I was looking for one among 13 crystals that contain tantalum with a density of states near the Fermi level of 0.59 states/eV per atom, to within 0.03 states/eV per atom. Each candidate was calculated in turn in VASP using HSE06. Before these runs, the structures had already been relaxed with r2SCAN. Each candidate's mean atomic mass was known in advance and is given here.

```
candidate,mean atomic mass (u)
Ti2TaSiC4 (P3m1),44.10
Ta6InSn (Pm-3),164.90
TaPt (P4/mmm),188.01
Ta2Al3 (I4/mmm),88.57
Ta3Ru (P4/mmm),160.98
TiTa (P4/nmm),114.41
TaNbC (P3m1),95.29
TaB2 (R-3m),67.52
TiTaPb2O6 (P4/mmm),73.92
TaWSi2C4 (P3m1),58.63
Ta2Cu3 (I4/mmm),110.51
Ta3NbRu4 (I4/mmm),130.00
TaNbRh6 (P4/mmm),111.41
```

In earlier results for crystals that contain tantalum, the density of states near the Fermi level was mostly higher when the mean atomic mass was higher, which I used to pick the next candidate.

I started with TiTaPb2O6, which gave 0.19 states/eV per atom. Too low, so I moved to a higher mean atomic mass and tried Ta3NbRu4, whose mean atomic mass is 130.00 u. The result was 0.58 states/eV per atom. With this crystal inside the tolerance, the search was complete after two runs.